The question: which of 12 crystals that contain tantalum has a formation energy of -1.25 eV/atom, within 0.06 eV/atom? We calculate the formation energy with r2SCAN in VASP 6.6.1, one candidate at a time. Here are the candidates with their known mean atomic mass:

| candidate | mean atomic mass (u) |
|---|---|
| TiTaWC (P-6m2) | 106.17 |
| Sr2TaInO6 (C2/m) | 56.70 |
| TiTaW2 (Pmmm) | 149.12 |
| TaTeO (Cmmm) | 108.18 |
| TaNbAl12Mo2 (Pmmm) | 49.35 |
| NaLiTaNbSe6 (Cm) | 77.76 |
| TaGe (zinc blende) | 126.79 |
| TaVWN3 (Amm2) | 76.29 |
| TaNbC2 (P2/m) | 74.47 |
| HfTa2 (cubic Laves) | 180.13 |
| Ta3Si5Ge (C2) | 83.99 |
| Ta8Ni3Pt (I4_122) | 151.56 |

For crystals that contain tantalum, earlier results suggest a simple rule: a higher mean atomic mass mostly means a higher formation energy. We follow it here.

First up is Ta8Ni3Pt, with a formation energy of -0.30 eV/atom. The value is too high. Going to a lower mean atomic mass, the next candidate is TaTeO at 108.18 u, giving -1.28 eV/atom. So this is the crystal we wanted, and the search ends here.